At what pressure does NaLi2Sb (Heusler) reach a volume per atom of 16.615 Å³, to within 0.100 Å³? To find out, we run PET-MAD-S 1.6+D3(BJ) calculations in UPET at several settings. Only the following settings are available for runs: 0, 2.5, 5 and 7.5 GPa.

To begin, we calculate at 0 GPa. The result is 18.737 Å³. We know that pressure lowers the volume per atom. With the current value too high, the workflow steps to 5 GPa and obtains 16.588 Å³. The result falls within the tolerance, which completes the search. Interpolated between runs, the setting for exactly 16.615 Å³ comes to about 4.94 GPa.